The task: find, among 11 crystals that contain iodine, a crystal whose formation energy equals -0.919 eV/atom to within 0.060 eV/atom. PBE calculations in CP2K handle one candidate at a time.

Earlier calculations supply the mean nearest-neighbour distance for all candidates. We list them in the table below.

```json
[
  {"candidate": "K3ScI6 (Fm-3m)", "mean nearest-neighbour distance (Å)": 3.24},
  {"candidate": "Na3ScI6 (Fm-3m)", "mean nearest-neighbour distance (Å)": 3.17},
  {"candidate": "CsPbICl2 (Pmmm)", "mean nearest-neighbour distance (Å)": 3.18},
  {"candidate": "Hg2BiI (R3m)", "mean nearest-neighbour distance (Å)": 2.96},
  {"candidate": "Sb2Se8I (I422)", "mean nearest-neighbour distance (Å)": 2.59},
  {"candidate": "CsPbI2Cl (P4/mmm)", "mean nearest-neighbour distance (Å)": 3.31},
  {"candidate": "Ba2SbI (P3m1)", "mean nearest-neighbour distance (Å)": 3.47},
  {"candidate": "PbIBr (P4/nmm)", "mean nearest-neighbour distance (Å)": 3.32},
  {"candidate": "K2ICl (P4/mmm)", "mean nearest-neighbour distance (Å)": 3.43},
  {"candidate": "Rb3ScI6 (Fm-3m)", "mean nearest-neighbour distance (Å)": 3.28},
  {"candidate": "Cs2AlAuI6 (P4/mmm)", "mean nearest-neighbour distance (Å)": 3.11}
]
```

We let earlier results guide the choice: for crystals that contain iodine, the formation energy is mostly lower where the mean nearest-neighbour distance is larger.

We start with Rb3ScI6, which gives -1.546 eV/atom.

Since the value is too low, we choose Cs2AlAuI6, with a smaller mean nearest-neighbour distance of 3.11 Å, and obtain -0.985 eV/atom.

We need a smaller mean nearest-neighbour distance and take Hg2BiI, with 2.96 Å. It returns -0.111 eV/atom.

The results so far and the search rule put the mean nearest-neighbour distance of the wanted crystal between 2.96 Å and 3.11 Å. No untried candidate falls in that range, so the search ends without a match. The closest result belongs to Cs2AlAuI6, with -0.985 eV/atom.